The bulk modulus of Ir (fcc) is to be brought to 297 GPa, within 10 GPa, by adjusting the share of Ir replaced by Ag. Each run is a PBEsol calculation in VASP 6.6.1. Results can be obtained at 0, 25, 75 and 100 % and at no other setting.

At 75 %, the starting point, the result is 165 GPa. Since the result is too low and its trend with the setting is not yet known, a further run follows at 25 %, with 300 GPa. The result meets the target within the tolerance, and the search stops here, after two runs.